Pressure as a route to a target minimum direct gap in CF4 (C2/c)

The pressure is varied until the minimum direct gap of CF4 (C2/c) comes to 12.25 eV, within 0.02 eV. The runs use HSE06+D3 in VASP 6.6.1. The available settings are 0, 0.5, 1 and 1.5 GPa, and no others can be run.

The first setting is 0 GPa, and it gives 11.86 eV. The first result, from a setting at the edge of the range, falls short of the target. What is left lies on one side of that setting. The run with 1 GPa follows, and its result is 12.14 eV.

Drawing a straight line through the last two results puts the target near 1.39 GPa. The next run is at 1.5 GPa, the nearest setting available, and gives 12.25 eV. That meets the target within the tolerance, so the search finishes with three runs.